# Locating a target Debye temperature within a set of crystals of space group Pmmm

To find a crystal among 11 crystals of space group Pmmm with a Debye temperature of 344 K (within 7 K), candidates were calculated one after another at the EAM level using LAMMPS.

For every candidate, the mean atomic mass was available beforehand and is given below.

| candidate | mean atomic mass (u) |
|---|---|
| Fe2CoNi4Pd | 64 |
| Co3Pd | 71 |
| FeCoNiPt | 92 |
| FeNi2Pt | 92 |
| TiTaW6 | 166 |
| Al8CoNi7 | 43 |
| Fe3Ni5Pt4 | 103 |
| FeCo2Pt | 92 |
| Co2NiPt | 93 |
| PdPt3 | 173 |
| Fe7Ni | 56 |

In earlier results for crystals of space group Pmmm, crystals with a higher mean atomic mass mostly had a lower Debye temperature, which guides the selection here.

The search starts with FeCoNiPt, which yields a Debye temperature of 298 K.

Since the result falls short of the target, we moved to a lower mean atomic mass and calculated Co3Pd (71 u), obtaining 348 K.

This matches the target of 344 K within the tolerance, so this crystal is the one in question.